Data for Al3AsPN (Imm2): lattice thermal conductivity at 300 K against strain along [010] under uniaxial stress

Calculations with PBEsol in VASP were used to determine the strain along [010] under uniaxial stress at which the lattice thermal conductivity at 300 K of Al3AsPN (Imm2) reaches 20.47 W/(m K), within 0.07 W/(m K). No settings other than -1, -0.5, 0, +0.5 and +1 % were considered in the calculations.

A first run is made at 0 %. It gives 19.92 W/(m K). The result lies below the target. To find the direction, a second run is performed at -0.5 %, which yields 20.21 W/(m K).

The last two runs, joined by a straight line, place the target at about -0.95 %. At -1 %, the nearest setting available, 20.48 W/(m K) is obtained. The target 20.47 W/(m K) is thereby reached within the tolerance, and no further runs were made.

All runs described above are listed in the table below, in the order in which they were carried out.

| strain (%) | lattice thermal conductivity at 300 K (W/(m K)) |
|---|---|
| 0 | 19.92 |
| -0.5 | 20.21 |
| -1 | 20.48 |